The search determines the pressure at which the density of ScAgO3 (P6_3cm) reaches 5.845 g/cm³ to within 0.010 g/cm³, using LDA calculations in SIESTA 5.4.2. The runs are restricted to 0, 2, 4 and 8 GPa.

A first calculation at 0 GPa yields 5.605 g/cm³. It is known that pressure raises the density. As the value obtained so far is too low, 4 GPa is chosen next and yields 5.726 g/cm³.

By a straight line through the two latest runs, the target lies at about 7.9 GPa, so 8 GPa is next, giving 5.838 g/cm³. This meets the target within the tolerance and concludes the search.